Screening of crystals of space group C2/c that contain oxygen for band gap

Which of 14 crystals of space group C2/c that contain oxygen has a band gap of 1.06 eV, to within 0.10 eV? To answer this, the band gap is calculated for individual candidates in turn, using PBE in Quantum ESPRESSO 7.5. The geometries were taken from an earlier relaxation with PBEsol. Known values of the mean atomic mass for the candidates are as follows.

```
candidate	mean atomic mass (u)
CaSiSnO5	33.4
SiO2	20.0
LaNbO4	49.3
AlAuO3	54.4
Sr2ScTaO6	49.7
ScAuO3	58.0
Zr3HfO8	48.3
SbO2	51.3
Sr2ScBiO6	52.5
Nb2O5	38.0
MgZnSi2O6	24.2
GaAuO3	62.9
SnO2	50.2
PdSeO4	41.6
```

Among crystals of space group C2/c that contain oxygen, a higher mean atomic mass has in earlier results mostly gone with a smaller band gap. The choice of candidates is guided accordingly.

A first calculation, for CaSiSnO5, gives 3.47 eV.

To lower the result, the next crystal has a higher mean atomic mass: AlAuO3, at 54.4 u. Its calculation gives 1.36 eV.

Using a linear estimate from the last two results, the target corresponds to a mean atomic mass of about 57.4 u. ScAuO3 is closest with 58.0 u, and its calculation yields 1.07 eV.

The search is therefore complete, with this crystal as the result after three runs.